The aim was a static permittivity of 7.50 for CsMgF3 (cubic perovskite), within 0.08, by varying the biaxial strain in the (001) plane. Calculations used PBEsol in VASP. Only 0, +0.8, +1.6 and +2.4 % are available as settings for the runs.

We started at 0 %. This gives 7.24. The result of the first run was too low. That run used a setting at the end of the range, so only one side was left to search. With +1.6 %, the value was 8.00. The linear estimate is +0.55 %. The nearest setting we can use is +0.8 %. It gives 7.51. The target was 7.50, and this result is within the tolerance. The search ended after three runs.